For ZnGeN2 (Pna2_1), we search for the thickness of a film with (100) faces that brings the minimum direct gap to 1.10 eV within 0.03 eV. Each run is a PBE calculation in GPAW. Keep in mind that calculations can be run only at 5.5, 8.3, 11 and 13.8 Å, so the answer has to be one of these settings.

A first run at 5.5 Å yields 1.47 eV.

Because the first run already sat at the end of the range and came out too high, every remaining setting lies on one side of it. We therefore continued with 8.3 Å and obtained 1.10 eV. The search stops at 8.3 Å, where the result of 1.10 eV meets the target. It took two runs in all.